# Finding the share of Al replaced by In that gives AlP (zinc blende) the Young's modulus we want

We want the share of Al replaced by In at which the Young's modulus of AlP (zinc blende) reaches 117.6 GPa, within 2.0 GPa, and we find it with PBEsol calculations in VASP 6.6.1. The settings we can actually compute are 0, 25, 50, 75 and 100 %, and that is the full list.

Our first try is at 50 %, and it comes out at 98.2 GPa. We're below the target, but with a single run we can't tell which direction helps. So we run at 75 % and get 90.6 GPa.

We went the wrong way, so the next run is at 25 %, on the other side. It gives 106.5 GPa. The value moves toward the target without reaching it. We step further to 0 % and get 117.0 GPa. This one lands close enough to 117.6 GPa, inside the tolerance, and the search ends.